For TlCl (rock salt), the pressure that brings the volume per atom to 24.11 Å³ within 1.00 Å³ was sought through calculations with PBEsol in the unnamed code. The settings available for the runs are limited to -2, -1, 0, 3, 7, 15 and 100 GPa.

A first run was made at 0 GPa and gave 31.77 Å³. The result up to this point was too high. This, together with the fact that pressure lowers the volume per atom, led to 3 GPa being calculated next, and 28.73 Å³ was obtained. By a linear estimate, the target is reached at about 7.6 GPa. The run at the nearest setting, 7 GPa, yielded 26.31 Å³. The change was in the correct direction but insufficient. A run at 15 GPa, further along, gave 23.42 Å³. This lies within the tolerance, and the search was ended after four runs. By interpolation between the runs, a value of exactly 24.11 Å³ would be reached at about 13.09 GPa.